We look for a crystal among 12 crystals of three elements whose band gap is 5.01 eV, to within 0.20 eV. Each candidate is calculated in turn with evGW0@r2SCAN, using VASP 6.6.1. The crystal structures used here had been relaxed beforehand with r2SCAN. The following table lists the candidates together with their known mean atomic mass.

```
candidate,mean atomic mass (u)
Al2TeSe4 (I4/m),71
ZnGeAs2 (I-42d),72
Hf2GeN4 (P-3m1),69
ZrPbN2 (R-3m),82
Mg4Te3Se (Pm-3m),70
BaZrO3 (I4/mcm),55
KIrS2 (P-3m1),74
Hf3SnO8 (Cmmm),65
Si2PN3 (P2_1),22
AlGaO3 (R3c),29
Ag3PS4 (I-42m),60
Y3NbO7 (Cmcm),43
```

Among crystals of three elements, a higher mean atomic mass has mostly gone together with a smaller band gap in earlier results. The search uses this as a guide.

The first candidate is Mg4Te3Se, and its band gap comes out as 1.51 eV.

Since the value is too low, the next candidate is Y3NbO7, with a lower mean atomic mass of 43 u. Its result is 4.93 eV.

This is the crystal that was looked for, so the search ends here.